The biaxial strain in the (0001) plane that brings the mean nearest-neighbour distance of Na8InHg3Pb4 (P-6m2) to 3.226 Å ± 0.003 Å is sought, using PBE in the unnamed plane-wave code. Runs are possible only at -1.5, 0, +1.5 and +3 %.

At 0 %, the result is 3.207 Å. The value is too low. Since stretching a crystal usually moves its atoms apart, the next run uses +1.5 %, which gives 3.228 Å. This is close enough to 3.226 Å. The search is complete.